### Picking out a crystal with the right effective hole mass from crystals of space group R3m

Our goal is a crystal with an effective hole mass of 0.40 mₑ, within 0.06 mₑ, chosen from 8 crystals of space group R3m. The calculations use PBE in GPAW 26.7.0, and we run them for one candidate at a time.

Earlier calculations give us the band gap of every candidate. These values are collected in the following table.

| candidate | band gap (eV) |
|---|---|
| Al3In2Sb5 | 0.392 |
| Al3In2As5 | 0.539 |
| HfSi2GeO8 | 3.842 |
| Si2GeN4 | 2.510 |
| BaPbSeS | 1.669 |
| Sr2IBrCl2 | 4.277 |
| BaZrHfSnO6 | 3.048 |
| Al3In2P5 | 1.380 |

Let us use what is already known about crystals of space group R3m. For these crystals, earlier results show that a larger band gap mostly comes with a larger effective hole mass, and this helps us decide which candidate to try.

The first candidate is HfSi2GeO8. Its effective hole mass comes out as 1.77 mₑ. Since the value exceeds the target, the next candidate should have a smaller band gap. The calculation for Al3In2As5, whose band gap is 0.539 eV, gives 0.12 mₑ. A straight line through the last two results puts the target at a band gap of about 1.100 eV. Of the candidates left, Al3In2P5 comes nearest, with 1.380 eV, and it gives 0.28 mₑ. The last two results define a straight line, and that line meets the target at a band gap of about 2.011 eV. Of the remaining candidates, BaPbSeS, with 1.669 eV, is the best match. It gives 0.42 mₑ. Because this result is within the tolerance, this crystal is the one we were looking for.